I looked for the pressure at which the Grüneisen parameter of Hf (hcp) reaches 0.987, within 0.008, by calculating it with PBEsol in VASP. Only 0, 1.5, 3, 4.5 and 6 GPa can be used as settings.

I started at 0 GPa, which gives 1.155.

First run: an extreme setting, and the value is too high. There is nothing further out in that direction, so the search moves the other way. 1.5 GPa gives 1.109.

Drawing a straight line through the two most recent results puts the target at roughly 5.5 GPa. The nearest setting I can use is 6 GPa. It gives 0.992.

The value is within the tolerance, so the search was complete after three runs.